At which biaxial strain in the (110) plane does ZnTe (zinc blende) reach a mean nearest-neighbour distance of 2.6819 Å, within 0.0007 Å? PET-OMat-S calculations in UPET answer this. Runs can be made at 0, +0.5, +1 and +1.5 % only.

The run at 0 % comes out at 2.6769 Å.
Value too low. Since stretching a crystal usually moves its atoms apart, next: +0.5 %, giving 2.6801 Å.
A straight line through the last two runs reaches the target near +0.78 %. The nearest available setting, +1 %, gives 2.6835 Å.
Between neighbouring settings +0.5 % and +1 % the result passes 2.6819 Å without coming within the tolerance. Best: +1 %, 2.6835 Å. Interpolated estimate: about +0.76 %.